The aim is to find the share of Ge replaced by Si at which the shear modulus of NbCoGe (half-Heusler) reaches 124.33 GPa, within 0.50 GPa. This is determined by calculations with HSE06 in VASP. Runs can be performed at 0, 25, 50, 75 and 100 %, and at no other setting.

The first run, at 25 %, gives 117.67 GPa.

The result falls short of the target. To establish the direction, a second run is made at 50 %. It gives 120.18 GPa.

A linear estimate based on the last two runs points to about 91 %, and the nearest available setting, 100 %, yields 124.57 GPa.

With 124.57 GPa at 100 %, the target of 124.33 GPa is met. In total, three runs were made.